Among 12 sheets that contain selenium, we look for one with an ionisation energy within 0.04 eV of 5.32 eV. Calculations with PBE+D3(BJ) in SIESTA are run for one candidate at a time. The band gap of the candidates, from earlier calculations, is as follows.

| candidate | form | band gap (eV) |
|---|---|---|
| GeAsSe | 2 layers | 1.720 |
| Sb4Te4SeS | single layer | 0.765 |
| GaSe | 3 layers | 1.205 |
| BiSbSe2I2 | 2 layers | 1.406 |
| Ga4Te2SeS | single layer | 1.529 |
| ZnBi2Se4 | single layer | 0.947 |
| GaInSeS | single layer | 1.488 |
| Al2SeS | single layer | 2.065 |
| Ga2SeS | 4 layers | 1.376 |
| SnSe2 | 3 layers | 0.613 |
| GaIn2Se3 | single layer | 1.761 |
| Bi2Sb4Te7Se2 | 2 layers | 0.442 |

In sheets that contain selenium, as earlier results show, the ionisation energy is mostly higher where the band gap is larger. This points to which candidate to take.

For the first candidate, Al2SeS, the calculation gives 5.94 eV.

The result is above the target. We therefore turn to a crystal with a smaller band gap, namely Ga2SeS (1.376 eV), and obtain 5.31 eV.

No further crystals need to be checked, since this one is within the tolerance of the target.